# Biaxial strain in the (010) plane required for a target volume per atom in PdPtSi2 (P2_1/m)

This section finds, by PBEsol calculations in GPAW 26.7.0, the biaxial strain in the (010) plane at which the volume per atom of PdPtSi2 (P2_1/m) comes within 0.02 Å³ of 14.91 Å³. Calculations are available only at 0, +1.2, +2.4 and +3.6 %.

Starting at 0 %, the value obtained is 14.78 Å³. It is known that stretching a crystal usually gives it more volume. As the value so far is too low, the search continued with +2.4 %. The result was 15.01 Å³. A straight line through the last two runs reaches the target at about +1.4 %. The nearest available setting is +1.2 %, which gives 14.90 Å³. This satisfies the tolerance for the target value 14.91 Å³, and the search ends after three runs.